Of 8 films with (110) faces that contain chlorine, one was sought with an electron affinity of 0.529 eV, within 0.060 eV. The electron affinity was calculated candidate by candidate, using r2SCAN in VASP. The mean nearest-neighbour distance of each candidate was already known from earlier calculations:

```
candidate        crystal structure    film  mean nearest-neighbour distance (Å)
KCl(110)                 rock salt  13.3 Å                               3.0907
Cs2NaInCl6(110)              Fm-3m  14.8 Å                               2.7571
CaBrCl(110)                   P2/m  14.2 Å                               2.7538
SrCaPCl(110)                P4/mmm  12.1 Å                               2.8791
CsCl(110)                CsCl type  11.2 Å                               3.5424
CsTlICl(110)                  P4mm   3.4 Å                               3.1517
SrCl2(110)                fluorite  17.1 Å                               2.9769
Na3BrCl2(110)               I4/mmm   5.7 Å                               2.7764
```

Guide for the choice: in earlier results for films with (110) faces that contain chlorine, those with a larger mean nearest-neighbour distance mostly had a smaller electron affinity. The search began with CaBrCl(110). Result: 2.061 eV. To bring the value down toward the target, a larger mean nearest-neighbour distance was tried: KCl(110), at 3.0907 Å, which gave 0.922 eV. The last two results, joined by a straight line, placed the target near a mean nearest-neighbour distance of 3.2069 Å. The nearest candidate left, CsTlICl(110) at 3.1517 Å, was run next and gave 1.836 eV. The result for CsTlICl(110) moved away from the target, against the rule of thumb, so the mean nearest-neighbour distance was not all that counted. The search went on. Result too high. Moved to a larger mean nearest-neighbour distance with CsCl(110) (3.5424 Å): 0.528 eV. Its result lay within the tolerance, so this was the crystal looked for. The search ended after four runs.